Adjustment of share of Sb replaced by As toward a set band gap for BSb (zinc blende)

The band gap of BSb (zinc blende) was to be brought to 1.056 eV, within 0.030 eV, by choosing the share of Sb replaced by As. Each run used LDA in Elk. Structure relaxation had been done earlier with PBEsol. Runs were possible only at 0, 25, 50, 75 and 100 %.

At 100 %, the first run gave 1.134 eV.

The search opened at an extreme setting. The value there exceeded the target, so the next run moved inward to 75 %, which yielded 0.965 eV.

No available setting satisfied the tolerance. The two neighbouring runs, 75 % and 100 %, enclosed 1.056 eV between them. The nearer result belonged to 100 % (1.134 eV), and linear interpolation indicated about 88 %.